**Finding a target maximum zone-centre phonon frequency without LO shift among elemental crystals**

There are 12 elemental crystals to choose from, and the goal is a maximum zone-centre phonon frequency without LO shift of 534 cm⁻¹ within 50 cm⁻¹. Candidates are calculated in turn with vdW-DF-cx in SIESTA 5.4.2.

For each candidate, the mean nearest-neighbour distance from earlier calculations is as follows.

```
candidate  structure  mean nearest-neighbour distance (Å)
Co          P6_3/mmc                               2.4523
Cu               hcp                               2.5318
In          I4_1/amd                               3.0683
Ag               hcp                               2.8934
Si           diamond                               2.3748
Sn          I4_1/amd                               3.0565
Si          I4_1/amd                               2.5018
C               R-3m                               1.4400
C            diamond                               1.5485
Mg               hcp                               3.1805
Au               hcp                               2.9076
Ti               hcp                               2.8510
```

In earlier results for elemental crystals, the mean nearest-neighbour distance and the maximum zone-centre phonon frequency without LO shift mostly move in opposite directions. A larger mean nearest-neighbour distance therefore points to a lower maximum zone-centre phonon frequency without LO shift, and that guides the choice.

1. I started with Ti and got a maximum zone-centre phonon frequency without LO shift of 193 cm⁻¹.
2. Too low. The next candidate is Co, whose mean nearest-neighbour distance is smaller at 2.4523 Å, and it gives 241 cm⁻¹.
3. The result is below the target, so I moved to a crystal with a smaller mean nearest-neighbour distance, namely Si (diamond) at 2.3748 Å. It gives 516 cm⁻¹.

This is close enough to 534 cm⁻¹, and the search ends here after three runs.